In this exercise, the Young's modulus of 11 crystals that contain indium is calculated one at a time with PET-OMat-S in UPET 0.3.1 until one comes within 4 GPa of 37 GPa.

The table below lists the volume per atom of every candidate, taken from earlier calculations.

```
candidate	volume per atom (Å³)
AlGaIn3Sb5 (P1)	33.800
MgZrInNi2 (Cmmm)	16.994
In3Fe (P4_2/mnm)	21.235
Li2In2SeS3 (C2)	24.203
Zr4In2FeCo2Ni (Amm2)	17.204
YSc3InN5 (Cmcm)	12.546
Al3In3P2N4 (Cm)	15.936
Al2InP2N (I-4m2)	18.189
In4CuAuSn4 (C2)	25.076
InRh (CsCl type)	16.971
Ga5In3Sb8 (I-4m2)	32.437
```

To pick the next candidate, we use a trend seen in earlier results for crystals that contain indium: a larger volume per atom mostly comes with a lower Young's modulus.

As a first candidate, Al2InP2N gives 113 GPa. Too high. A larger volume per atom is needed, so In4CuAuSn4 (25.076 Å³) is next, giving 36 GPa. This crystal matches the target of 37 GPa within the tolerance, so it is the one we were looking for.